The aim was to find which of 10 bismuth-doped crystals has a change in volume per atom of 1.629 %, within 0.200 %. Candidates were calculated one after another using r2SCAN in VASP.

The distance to the site's neighbours of each candidate is known from earlier calculations and is listed below.

| candidate | crystal structure | defect | mean distance to neighbours (Å) |
|---|---|---|---|
| Mg2Ge | antifluorite | Bi-doped, cell of 48 atoms | 2.9081 |
| Ge3N4 | P6_3/m | Bi-doped, cell of 28 atoms | 2.1433 |
| PtS | P4_2/mmc | Bi-doped, cell of 32 atoms | 2.6813 |
| ZnTe | wurtzite | Bi-doped, cell of 36 atoms | 3.0568 |
| Si4GeSnC4 | I-4 | Bi-doped, cell of 40 atoms | 2.4852 |
| SiGeO4 | Cmmm | Bi-doped, cell of 24 atoms | 2.1180 |
| TiSi | Cmmm | Bi-doped, cell of 32 atoms | 2.9322 |
| SiGe5N8 | R-3m | Bi-doped, cell of 28 atoms | 2.1201 |
| Si2Sn | I-4m2 | Bi-doped, cell of 30 atoms | 2.6856 |
| ZrAg5Sn2 | Pmm2 | Bi-doped, cell of 32 atoms | 3.1282 |

In earlier results for bismuth-doped crystals, crystals whose distance to the site's neighbours is larger mostly have a smaller change in volume per atom. We rely on this trend when selecting candidates.

The first candidate was Bi-doped Ge3N4, with a change in volume per atom of 4.069 %.

Since the value was above the target, we chose a crystal with a larger distance to the site's neighbours. The choice was Bi-doped Si4GeSnC4, at 2.4852 Å, which gave 1.749 %.

It is therefore the crystal that was looked for. The search required two runs.